Biaxial strain in its plane required for a target band gap in HfS3 (single layer)

This record addresses the following question: at which biaxial strain in its plane does the band gap of HfS3 (single layer) reach 1.61 eV, within 0.01 eV? The answer is determined by calculations with r2SCAN in GPAW 26.7.0. Results exist for the settings 0, +0.8, +1.6 and +2.4 % only. Intermediate settings were not computed.

The first run, at 0 %, gives 1.51 eV. A value that is too low at the outermost setting leaves only one direction open. This was the outcome of the first run, and the search continued with +1.6 %, which gave 1.58 eV. A straight line through the last two runs reaches the target at about +2.29 %. The nearest available setting is +2.4 %, which gives 1.61 eV. The search therefore ends, having required three runs in total.